Selection among crystals of space group C2 by formation energy

Among 15 crystals of space group C2, one with a formation energy of -0.3679 eV/atom to within 0.0800 eV/atom is sought. Candidates are calculated one after another, using PBEsol in VASP 6.6.1. For each candidate, the volume per atom from earlier calculations is given in the following table.

| candidate | volume per atom (Å³) |
|---|---|
| Sc3Ga2InN6 | 10.88 |
| ZrTi2O6 | 21.08 |
| Ta2FeCuO7 | 12.81 |
| Mg3Zn3Al4N8 | 11.18 |
| TiSn3Se2S6 | 23.12 |
| B3AsO6 | 10.93 |
| HfNiSi2Ge2 | 15.17 |
| HfTiSi2Ge2 | 15.61 |
| Ge2Se3S | 26.01 |
| Y2Sc4AlIn3N10 | 11.96 |
| CdCu2SnSe2S2 | 22.35 |
| AuPdSn4Bi4 | 26.25 |
| AuBiP2O7 | 14.06 |
| KCrAs2S7 | 24.75 |
| ScGa2In3N6 | 11.37 |

The selection relies on a trend seen in earlier results for crystals of space group C2: a larger volume per atom mostly accompanies a higher formation energy.

1. The first candidate is TiSn3Se2S6, with a calculated formation energy of -0.5746 eV/atom.
2. With the value too low, the next choice is KCrAs2S7, whose volume per atom of 24.75 Å³ is larger. The calculation gives -0.3665 eV/atom.

This meets the target within the tolerance, and the crystal sought is thus identified.